Search among crystals that contain vanadium for a given volume per atom

I am looking for a crystal among 11 crystals that contain vanadium whose volume per atom is 14.34 Å³, give or take 0.20 Å³. Each candidate is calculated separately with PET-MAD-S 1.6 in UPET 0.3.1. For each candidate I already have the mean atomic mass:

| candidate | structure | mean atomic mass (u) |
|---|---|---|
| V2Zn2O7 | C2/m | 31.33 |
| TaVSi4 | P2 | 57.37 |
| NbV2C3 | Immm | 38.47 |
| HfNbVN3 | Imm2 | 60.73 |
| Ti2VAlO8 | I-4 | 25.14 |
| VN | P4/nmm | 32.47 |
| TiVSi2Ge2 | F222 | 50.04 |
| VCr | P4/nmm | 51.47 |
| VPdPt | Pmmn | 117.48 |
| TaNb2VN4 | R3m | 59.22 |
| Zr2V2C3N | R-3m | 41.80 |

My choice follows a trend from earlier results for crystals that contain vanadium: a higher mean atomic mass mostly means a larger volume per atom. Starting with VCr, I obtain a volume per atom of 12.36 Å³. Below the target, so next comes HfNbVN3, whose mean atomic mass is higher at 60.73 u. It gives 10.50 Å³. Contrary to the rule, HfNbVN3 ends up further from the target. Mean atomic mass does not decide everything, and the search goes on. Since the result is below the target, I picked a crystal with a higher mean atomic mass: VPdPt, at 117.48 u. It gives 14.27 Å³. That is within tolerance of the target, so this is the crystal the search was for.